Tuning the volume per atom of ScAgO2 (P6_3/mmc) through the biaxial strain in the (0001) plane

To find the biaxial strain in the (0001) plane at which ScAgO2 (P6_3/mmc) attains a volume per atom of 13.648 Å³, within 0.020 Å³, we performed a series of PET-OMAD-S calculations with UPET. Since runs are possible only at -1, -0.5, 0, +0.5 and +1 %, the answer is restricted to these values.

The search started from 0 %, which gives a value of 13.539 Å³. It is known that stretching a crystal usually gives it more volume. As the current result was too low, this pointed to +0.5 % as the next setting, and the run there gave 13.640 Å³. This value lies within the tolerance, so the search was complete after two runs.